Finding the pressure that gives Al6AsP5 (P3m1) a chosen density

Using PBEsol in GPAW 26.7.0, we search for the pressure at which the density of Al6AsP5 (P3m1) equals 2.650 g/cm³, give or take 0.004 g/cm³. Since calculations could be done at 0, 1, 2 and 3 GPa only, the question must be answered among these values.

At 3 GPa, the starting point, the result is 2.679 g/cm³. 1 GPa is the next choice: the value is too high, and pressure raises the density. It yields 2.622 g/cm³. A straight line through the last two runs reaches the target at about 2.0 GPa. The nearest available setting is 2 GPa, which gives 2.651 g/cm³. The result is therefore acceptable and no further runs are needed.